Calculations with PET-OMAD-S in UPET, carried out for one candidate at a time, are used to find which of 10 crystals that contain indium has a shear modulus of 22.9 GPa within 2.0 GPa.

The mean nearest-neighbour distance of every candidate is known from earlier calculations and is given in the following table.

```
candidate   structure  mean nearest-neighbour distance (Å)
In6As5P          P3m1                               2.6128
AlGa2In3N6       P3m1                               1.9931
Ga2InAs3        I-4m2                               2.4922
InSe             Pnnm                               2.6478
Al2InAs3         P3m1                               2.4827
Sc4InN5          R-3m                               2.2421
AlIn2N3          P3m1                               2.0281
Ga4InP5          Imm2                               2.3713
In5AsP4            Cm                               2.5535
Al2Ga2InP5       Imm2                               2.3831
```

Among crystals that contain indium, a larger mean nearest-neighbour distance has in earlier results mostly gone together with a lower shear modulus, and the selection follows this relation.

The initial calculation, for Al2Ga2InP5, yields 39.3 GPa. A result above the target calls for a crystal with a larger mean nearest-neighbour distance. The next candidate, Ga2InAs3 (2.4922 Å), gives 30.3 GPa. The last two results, taken on a straight line, point to a mean nearest-neighbour distance of about 2.5819 Å. The closest remaining crystal, In5AsP4 with 2.5535 Å, gives 30.3 GPa. As the result exceeds the target, the next candidate has a larger mean nearest-neighbour distance. This is In6As5P, at 2.6128 Å, which gives 26.4 GPa. A straight line through the last two results places the target at a mean nearest-neighbour distance of about 2.6660 Å. Of the remaining candidates, InSe comes closest (2.6478 Å) and gives 17.5 GPa. The search ended without a match. The results so far and the rule that guided the search place the wanted crystal at a mean nearest-neighbour distance between 2.6128 Å and 2.6478 Å, but none of the untried candidates lies in that range. The closest result was that of In6As5P, at 26.4 GPa.